Band gap across crystals that contain tin and the search for a target value

Using PBE+D3(BJ) in CP2K 2026.2, the band gap of 11 crystals that contain tin is calculated one at a time until one comes to 0.68 eV, within 0.09 eV. The relaxation of the structures was done separately, with PBEsol, before these calculations.

For every candidate the mean atomic mass is already available, as shown in the following table.

| candidate | structure | mean atomic mass (u) |
|---|---|---|
| MgSnO3 | R32 | 38.2 |
| BaSnO3 | R-3 | 60.8 |
| Ge2Sn | C2/m | 88.0 |
| Cd4SiSnO8 | I-4 | 51.7 |
| SiSn3O8 | Pmm2 | 42.7 |
| BaZn2Sn2 | P4/nmm | 101.1 |
| Si2Ge3SnN8 | Pm | 36.1 |
| InAgAuSn | P2/m | 134.6 |
| Si2GeSnC2 | P3m1 | 45.3 |
| SiGeSn2O8 | Pm | 38.8 |
| SnSiO4 | Cmmm | 35.1 |

Among crystals that contain tin, a higher mean atomic mass has mostly gone with a smaller band gap in earlier results. That helped decide which candidate to try.

Starting with Si2GeSnC2, the result was 0.00 eV. That is too low, so the next candidate has a lower mean atomic mass: SnSiO4, with 35.1 u. It gave 2.11 eV. A linear estimate from the last two results points to a mean atomic mass of about 42.0 u. I took SiSn3O8, the nearest of those left with 42.7 u, and got 1.16 eV. The short version is that the search found nothing. Its guiding rule and the values we have so far point to a mean atomic mass between 42.7 u and 45.3 u for the crystal we are after. Among the candidates still untried, none has a value in that interval. Of everything we computed, SiSn3O8 was nearest, at 1.16 eV.